### In-plane stress of Zr4Hf2C3N3 (C2/m) as a function of biaxial strain in the (100) plane

Zr4Hf2C3N3 (C2/m): the biaxial strain in the (100) plane that gives an in-plane stress of −13.0 GPa within 1.0 GPa is sought. Each run uses PET-OMAD-S in UPET 0.3.1. Only -2.4, -1.2, +1.2 and +2.4 % are open for calculation.

Run 1: +1.2 %, result 5.6 GPa. Current result: too high. Because more stretching needs more tensile stress, −1.2 % is the setting to try next. The run gives −6.1 GPa.

Drawing a line through the last two results gives about −2.6 %. At −2.4 % the result is −12.9 GPa. Close enough to the target of −13.0 GPa. Search finished.